The task is to find the biaxial strain in the (0001) plane at which HgS (P3_221) has a minimum direct gap of 0.902 eV, within 0.007 eV. The calculations are carried out with revPBE+D3(BJ) in CP2K. The set of available settings is limited to -3, -2, -1 and 0 %.

A first run at -2 % yields 0.860 eV. The value is too low. A second run, at -3 %, is needed to see which direction helps, and it gives 0.816 eV.

A linear estimate from the last two runs puts the target at about -1.0 %. The nearest setting we can use is -1 %, giving 0.902 eV. This result is close enough to the target, so no further runs are needed.